On the strain along [111] under uniaxial stress at which CoSi (P2_13) attains a prescribed density

Calculations with VASP, using HSE06, are employed to determine the strain along [111] under uniaxial stress at which the density of CoSi (P2_13) equals 6.94 g/cm³ to within 0.01 g/cm³. Calculations are, however, available only at -1, 0, +1 and +2 %, so the answer must be drawn from these settings alone.

We begin at -1 %, which gives 7.00 g/cm³.

Because stretching a crystal usually lowers its density, a value that is too high indicates which side of the range to explore. The next run, at 0 %, yields 6.97 g/cm³.

Taking the last two results to lie on a straight line gives an estimate of about +1.0 %, and the run is made at the nearest available setting, +1 %. It gives 6.94 g/cm³.

This agrees with the target of 6.94 g/cm³ to within the tolerance, and the search ends after three runs.